## Control of the formation energy of HfTi3O8 (Cmmm) by share of O replaced by S

The question was at which share of O replaced by S the formation energy of HfTi3O8 (Cmmm) comes to -3.168 eV/atom, within 0.100 eV/atom. We answered it with PBE calculations in VASP. Runs can be performed at 0, 25, 50, 87.5 and 100 %, and at no other setting.

We started at 25 % and obtained -2.493 eV/atom. Since one run alone gives no direction and the value was too high, a second run followed at 0 %. It yielded -3.150 eV/atom. This lies within the tolerance of the target value. No further runs are needed.